The task is to find the biaxial strain in the (10-10) plane at which Ru (hcp) has a density of states near the Fermi level of 0.815 states/eV per atom, to within 0.006 states/eV per atom. The density of states near the Fermi level is calculated with PBE in VASP 6.6.1. Calculations can only be carried out at the following settings: -3, -1.5, 0, +1.5 and +3 %.

At +1.5 %, the first calculation gives 0.848 states/eV per atom. This is too high, and a single run does not show which way to go, so a second run is made at +3 %. It gives 0.898 states/eV per atom. A linear estimate based on the last two runs gives about +0.5 %. Running at the nearest setting, 0 %, yields 0.811 states/eV per atom. No more runs are needed, since this result is within the tolerance of the target.